# Al3As2P (I-4m2): adjusting the strain along [100] under uniaxial stress to obtain a set minimum direct gap

The question was at which strain along [100] under uniaxial stress Al3As2P (I-4m2) would have a minimum direct gap of 2.41 eV, to within 0.01 eV. Calculations with HSE06@PBE in GPAW were used to answer it. Before these calculations, all structures had been relaxed with PBE. Runs were possible only at the settings -2.25, -1.5, -0.75 and 0 %, so the calculations were limited to these values.

A first run was made at 0 %. It gave 2.54 eV. Since the first run had been at the end of the available settings and its value was too high, the remaining candidates all lay on one side. Running -0.75 % next gave 2.50 eV. A linear estimate based on the last two runs gave about -2.44 %. The run at the nearest available setting, -2.25 %, gave 2.41 eV. The result was within the tolerance, and the search ended here after three runs.